Calculations with PBE, done in GPAW, are used to find the thickness of a film with (010) faces at which the mean nearest-neighbour distance of Si6GeC (Cm) comes to 2.067 Å, within a tolerance of 0.003 Å. For reference, the available settings are 3.7, 5.6, 7.4 and 9.3 Å, and no others.

At 7.4 Å, the first calculation yields 2.117 Å. This is too high. One run does not show which way to go, so a second run is made at 3.7 Å. It gives 2.068 Å. With this, the target of 2.067 Å is reached within the tolerance, and no further runs are needed.